Screening crystals that contain tungsten for a chosen value of formation energy

I want to find which of 13 crystals that contain tungsten has a formation energy of −0.5138 eV/atom, within 0.1000 eV/atom. I calculate the formation energy one candidate at a time with PBE in CP2K 2026.2. Below is the volume per atom of each candidate, taken from earlier calculations.

| candidate | volume per atom (Å³) |
|---|---|
| HfWO5 (Pm) | 13.8 |
| TaWMoAsP2 (Cm) | 15.6 |
| ZrHfW2N4O4 (Cm) | 14.0 |
| TaWMoP3 (R3) | 15.0 |
| TaWSi2Ge2 (C2) | 15.3 |
| K2WBr5Cl (I4mm) | 31.9 |
| VWSi2Ge2 (Cmmm) | 14.2 |
| AlOs2W (Heusler) | 14.5 |
| HfNb3WC5 (R3m) | 11.2 |
| HfWO4 (I-4m2) | 12.6 |
| WP (wurtzite) | 16.4 |
| TiAlRuW (F-43m) | 15.3 |
| W2Si3Ge (Imma) | 14.1 |

In earlier results for crystals that contain tungsten, the volume per atom and the formation energy mostly rise together, with a larger volume per atom usually meaning a higher formation energy. This guides my choice.

Starting with HfWO4, I obtain a formation energy of −2.5406 eV/atom.

Too low, so I move to a larger volume per atom and pick WP (16.4 Å³). The result is 0.1200 eV/atom.

The last two results define a straight line that reaches the target at a volume per atom of about 15.5 Å³. Of the candidates not yet calculated, TaWMoAsP2 (15.6 Å³) is closest, and its result is −0.5021 eV/atom.

The result is close enough to −0.5138 eV/atom, which makes this the crystal I was after.